The lattice parameter c of AlIn2N3 (Cmc2_1) is to be brought to 5.5114 Å (tolerance 0.0100 Å) by varying the pressure. Each run uses PBE in GPAW. Settings that can be run are limited to 0, 5, 10 and 20 GPa.

The first calculation, at 10 GPa, yields 5.3971 Å. Current value: too low. Since pressure usually shortens the lattice parameters, the next setting is 0 GPa. Result: 5.5139 Å. The target was 5.5114 Å, and this result is within tolerance. Done. Interpolation between runs puts exactly 5.5114 Å at about 0.21 GPa.